Control of band gap in InN (wurtzite) by biaxial strain in the (0001) plane

Using VASP at the LAK level, we search for the biaxial strain in the (0001) plane at which InN (wurtzite) attains a band gap of 0.154 eV, to within 0.004 eV. The settings considered here are limited to -0.75, 0, +0.75 and +1.5 %.

At 0 %, the first run returns 0.232 eV. As the result lies above the target and the direction of change is not yet known, a second calculation is carried out at -0.75 %. It gives 0.237 eV. The last step moved in the wrong direction, so the next run is at +0.75 %, on the other side. It gives 0.205 eV. The last step went the right way but stopped short of the target, so +1.5 % is tried next, returning 0.155 eV. As this matches 0.154 eV within the tolerance, the procedure is complete after four runs.